# A wanted band gap among crystals of space group C2/c

Here, 11 crystals of space group C2/c are candidates. One of them should have a band gap of 3.8 eV, within 0.3 eV. The candidates are calculated one by one with r2SCAN+D3(BJ), using VASP 6.6.1. The table below gives the known mean atomic mass of every candidate.

| candidate | mean atomic mass (u) |
|---|---|
| SiTe2 | 94 |
| CI4 | 104 |
| HfTiS4 | 59 |
| CBr4 | 66 |
| FeC5O5 | 18 |
| Sb2Te3 | 125 |
| FeO4 | 24 |
| CF4 | 18 |
| N | 14 |
| VTe4 | 112 |
| CCl4 | 31 |

Among crystals of space group C2/c, a higher mean atomic mass has mostly been found together with a smaller band gap. The choice of candidates is guided by this.

For CBr4, taken first, a band gap of 3.0 eV is found.

This is too low. So a crystal with a lower mean atomic mass is taken next: HfTiS4, with 59 u. It gives 0.6 eV.

The rule of thumb fails for HfTiS4. Its result lies further from the target. The mean atomic mass alone is not enough. The search proceeds. Since the value falls short of the target, the next candidate has a lower mean atomic mass. This is FeC5O5 (18 u), which yields 3.8 eV.

The target of 3.8 eV is met by this crystal. The search stops here.